Which of 15 crystals that contain lanthanum has a longitudinal speed of sound of 5.14 km/s, within 0.10 km/s? The longitudinal speed of sound is calculated for one candidate at a time with PBEsol in the unnamed code.

Each candidate is listed below together with its known mean atomic mass.

| candidate | structure | mean atomic mass (u) |
|---|---|---|
| Cs2LiLaF6 | Fm-3m | 52.57 |
| LaTaO4 | Cmc2_1 | 63.98 |
| LaCdGe | P6_3mc | 107.98 |
| La2MgHfO6 | R3 | 57.66 |
| LaPt2 | cubic Laves | 176.36 |
| La2SeNF | C2/m | 77.96 |
| LaSc7 | P-6m2 | 56.70 |
| La2CoCuO6 | R-3 | 49.63 |
| Ba2LaTaO6 | C2/m | 69.05 |
| LaMg2TaO6 | C2/m | 46.45 |
| La4Se3S | Pm-3m | 103.08 |
| LaYSi2O7 | C2 | 36.00 |
| La2HSe2F | P-6m2 | 75.96 |
| La2Mn2O7 | Fd-3m | 45.43 |
| La2MnNiO6 | R-3 | 48.74 |

Earlier results for crystals that contain lanthanum show that those with a higher mean atomic mass mostly have a lower longitudinal speed of sound. This relation guides the choice of the next candidate.

1. Calculation begins with La4Se3S, which gives 4.51 km/s.
2. Since the value falls short of the target, the next candidate has a lower mean atomic mass. This is La2SeNF (77.96 u), which yields 4.14 km/s.
3. For La2SeNF, the result departs from the target despite the trend, which indicates that factors other than mean atomic mass play a part. The search goes on. Being too low, the last result points to a lower mean atomic mass. La2Mn2O7, with 45.43 u, is calculated next and gives 7.01 km/s.
4. From the last two results, a straight line indicates a mean atomic mass of roughly 66.63 u. Ba2LaTaO6, whose mean atomic mass of 69.05 u is nearest among those left, gives 5.13 km/s.

This is the crystal that was sought, and the search ends here.